Among 13 crystals of two elements, one with a Debye temperature of 458 K is sought. The tolerance is 20 K. Calculations run one by one with GPAW and r2SCAN.

Each candidate has a mean nearest-neighbour distance from earlier calculations. These values are collected in the table.

| candidate | mean nearest-neighbour distance (Å) |
|---|---|
| Si11Ge (Pmm2) | 2.36 |
| ScBi (rock salt) | 3.01 |
| TaCu (P4/mmm) | 2.75 |
| InAs (wurtzite) | 2.64 |
| Zn2Ge (antifluorite) | 2.58 |
| TaGe (rock salt) | 2.62 |
| MgAg (CsCl type) | 2.86 |
| CdO (zinc blende) | 2.20 |
| TaC (NiAs type) | 2.27 |
| SiGe (P-6m2) | 2.39 |
| BaB6 (Pm-3m) | 1.95 |
| ZrC (rock salt) | 2.35 |
| NaPb3 (Cu3Au type) | 3.46 |

This search draws on earlier results for crystals of two elements. In those, the Debye temperature was mostly lower when the mean nearest-neighbour distance was larger. The next candidate is chosen accordingly.

1. The search starts with TaGe. The result is 317 K.
2. The target is higher. Hence Si11Ge is tried, whose mean nearest-neighbour distance is smaller at 2.36 Å. Its value is 615 K.
3. If the last two results are joined by a straight line, the target corresponds to a mean nearest-neighbour distance of roughly 2.50 Å. Among those not yet calculated, Zn2Ge (2.58 Å) is nearest, and the result is 236 K.
4. The last two results, joined by a straight line, suggest a mean nearest-neighbour distance of about 2.45 Å. Among those left, SiGe (2.39 Å) is closest, and it gives 466 K.

This is the crystal sought. The search stops after four runs.